## Finding the biaxial strain in the (100) plane that gives ZrTiSe4 (P2/m) the wanted strain normal to the plane

Goal: the biaxial strain in the (100) plane that brings the strain normal to the plane of ZrTiSe4 (P2/m) to 1.2 %, within 0.1 %. Each run is a calculation with r2SCAN+D3(BJ) in VASP. The calculations can be set up at -2.4, -1.2, +1.2 and +2.4 %, and at no other settings.

First run: at +1.2 %, the value is -0.6 %.

So far the result is too low. It is known that a crystal that is stretched in a plane usually gets thinner across it. That points to -2.4 % as the next setting, and it gives 1.3 %.

With this result inside the tolerance, the search is complete after two runs.